**Target surface energy: a search through films that contain gallium**

Calculations with SevenNet-0+D3(BJ) in SevenNet 0.13.0 were run on 13 films that contain gallium, one at a time, to find one whose surface energy reached 0.658 J/m² within 0.040 J/m². The table below records the mean nearest-neighbour distance of the candidates, taken from earlier calculations.

```
candidate          crystal structure    film  mean nearest-neighbour distance (Å)
Ga2CuAgO4(11-20)               P-6m2   4.5 Å                               1.8828
GaAlSb2(11-20)                  P3m1   8.7 Å                               2.6450
GaIn4P5(11-20)                   R3m   8.3 Å                               2.4678
Sc2GaN3(010)                    Immm   8.9 Å                               2.1562
AlGa2N3(11-20)                  P3m1   9.5 Å                               1.8837
GaInO3(0001)                     R-3  14.1 Å                               1.9988
ZnGaTlO4(11-20)                  R3m   5.1 Å                               1.9605
Ga2O3(0001)                     R-3c   9.0 Å                               1.8891
Ga2In3Sb5(100)                    C2  20.1 Å                               2.7486
Al4GaSb2P3(11-20)                R3m   6.1 Å                               2.4212
GaAlP2(11-20)                   P3m1   3.8 Å                               2.3203
GaInAsP(11-20)                  P3m1   6.1 Å                               2.4345
Al2Ga2InP5(100)                 Imm2   5.9 Å                               2.3623
```

For films that contain gallium, earlier results showed mean nearest-neighbour distance and surface energy moving in opposite directions: where the mean nearest-neighbour distance was larger, the surface energy was mostly lower. The candidates were chosen accordingly.

First candidate: GaAlP2(11-20). Its surface energy came out as 0.869 J/m².

The last result was above the target. Next was GaInAsP(11-20), chosen for its larger mean nearest-neighbour distance of 2.4345 Å, and it gave 0.668 J/m².

The value fell within the tolerance, so the search ended with this crystal.